This search looks for the biaxial strain in the (010) plane that gives Zr3HfO8 (Amm2) a volume per atom of 11.330 Å³, to within 0.010 Å³. Each run is a PET-OMat-S calculation in UPET 0.3.1. Calculations are available only at -1, -0.5, 0, +0.5 and +1 %.

The search starts at 0 %. This gives 11.478 Å³.

The result so far was too high. Since stretching a crystal usually gives it more volume, the next run used −1 %. It gave 11.332 Å³.

This is within the tolerance, and the search ended.